Using GFN1-xTB in tblite 0.8.0, we searched for the biaxial strain in the (100) plane that brings the maximum zone-centre phonon frequency without LO shift of B3As2P (Imm2) to 723.7 cm⁻¹, with a tolerance of 1.0 cm⁻¹. Only the settings 0, +0.8, +1.6 and +2.4 % were available for runs, and no values between them have been computed.

At 0 %, the first calculation returned 736.7 cm⁻¹. After the first run, made at an extreme of the range, came out too high, the direction of the search was fixed, and the following run at +0.8 % produced 723.6 cm⁻¹. Since this is within the tolerance, the search was complete. The runs suggest, by interpolation, that the precise value of 723.7 cm⁻¹ would be obtained at around +0.794 %.